We have 11 crystals of space group R3m that contain nitrogen and want one with a phonon-limited resistivity at 300 K of 12.02 μΩ cm, within 1.00 μΩ cm. The phonon-limited resistivity at 300 K is calculated for one candidate at a time, with r2SCAN using the unnamed plane-wave code.

Each candidate's Fermi velocity has been calculated before, and the values are summarised below.

```
candidate  mean Fermi velocity (×10⁵ m/s)
TiNbCN                               6.46
TiTaCN                               6.75
Ti2InN                               2.87
TaMoN                                3.69
Ti2GaN                               3.68
ZrHfCN                               8.81
ZrTiCN                               6.77
ZrNbCN                               6.71
TiVCN                                4.34
WMoN                                 4.00
Ti2AlN                               3.80
```

Since earlier results for crystals of space group R3m that contain nitrogen show that a higher Fermi velocity mostly goes with a lower phonon-limited resistivity at 300 K, we can use the Fermi velocity to guide the choice. For the first candidate, ZrNbCN, the phonon-limited resistivity at 300 K is 32.38 μΩ cm. Too high. ZrHfCN, with a higher Fermi velocity of 8.81 ×10⁵ m/s, comes next. It yields 12.07 μΩ cm. This matches the target within the tolerance, so this crystal is the one we were looking for.